Which of these 17 films that contain aluminium has a minimum direct gap of 0.363 eV, within 0.070 eV? We calculate the minimum direct gap with PBE in the unnamed code, one candidate at a time. Earlier calculations provide the mean nearest-neighbour distance for all candidates, listed here.

| candidate | crystal structure | film | mean nearest-neighbour distance (Å) |
|---|---|---|---|
| AlBiO3(11-20) | R3c | 5.4 Å | 1.89 |
| Al2InAs3(010) | Imm2 | 12.4 Å | 2.49 |
| Al3GaInAs5(11-20) | R3m | 4.1 Å | 2.44 |
| Al2BiAs(11-20) | P3m1 | 12.8 Å | 2.54 |
| AlInCu2O4(10-10) | P-3m1 | 13.5 Å | 1.90 |
| K2NaAlAs2(010) | Ibam | 7.6 Å | 2.87 |
| ScAl2InO6(010) | P2_1/c | 5.1 Å | 1.86 |
| Al2Ga3AsP4(11-20) | R3m | 5.9 Å | 2.37 |
| Sc3Al2N5(100) | C2/m | 10.4 Å | 2.04 |
| AlInP2(11-20) | R3m | 4.0 Å | 2.37 |
| GaAlSb2(11-20) | R3m | 8.8 Å | 2.68 |
| AlAs(10-10) | wurtzite | 6.9 Å | 2.42 |
| Al2SbP(110) | – | 8 Å, Sb at the surface | 2.41 |
| AlInSbAs(11-20) | P3m1 | 8.6 Å | 2.56 |
| GaAlAs2(100) | Pmn2_1 | 6.1 Å | 2.47 |
| Al3In2Sb5(11-20) | R3m | 6.8 Å | 2.72 |
| Al4GaP5(100) | Imm2 | 7.8 Å | 2.35 |

For films that contain aluminium, earlier results give a useful rule: the mean nearest-neighbour distance and the minimum direct gap mostly move in opposite directions, so a larger mean nearest-neighbour distance points to a smaller minimum direct gap. We let this guide the search. Our first calculation is for AlInSbAs(11-20), with a result of 1.085 eV. The result is above the target, so the next candidate should have a larger mean nearest-neighbour distance. We take Al3In2Sb5(11-20), whose mean nearest-neighbour distance is 2.72 Å, and get 0.406 eV. That is within the tolerance, so this crystal is the one we wanted.